The objective is a maximum zone-centre phonon frequency without LO shift of 918.09 cm⁻¹ for LaAsO4 (I4_1/amd), to within 4.00 cm⁻¹, by adjusting the pressure. Each run is an LDA calculation in the unnamed plane-wave code. Only the following settings can be evaluated: 0, 4, 8, 12 and 16 GPa.

A first calculation at 0 GPa yields 848.80 cm⁻¹.
With the first run at the limit of the range giving too low a value, the remaining settings all lie on one side of it. Of these, 8 GPa is taken next. The result is 896.06 cm⁻¹.
A linear estimate from the last two runs places the target near 11.7 GPa. The run is therefore made at 12 GPa, the closest available setting, and gives 917.00 cm⁻¹.
The search ends at 12 GPa, where the value is 917.00 cm⁻¹, within the tolerance of the target.